For Co2Ir (P3m1), the strain along [1-100] under uniaxial stress is sought that gives a uniaxial stress of 1.9 GPa to within 0.4 GPa. Each setting is evaluated with MACE-MPA-0 in MACE 0.3.16. Because the runs were restricted to -1, -0.5, +0.5 and +1 %, intermediate settings are not considered here.

A first calculation is made at -0.5 % and gives -2.0 GPa. It is known that more stretching needs more tensile stress. With the current value too low, the search therefore continues at +1 %, where the result is 3.9 GPa. A linear estimate based on the last two results gives about +0.49 %. At +0.5 %, the nearest available setting, the value is 2.0 GPa. In total three runs were needed, as this result falls within the tolerance.

The runs described above are listed below in the order in which they were carried out.

| strain (%) | uniaxial stress (GPa) |
|---|---|
| -0.5 | -2.0 |
| 1 | 3.9 |
| 0.5 | 2.0 |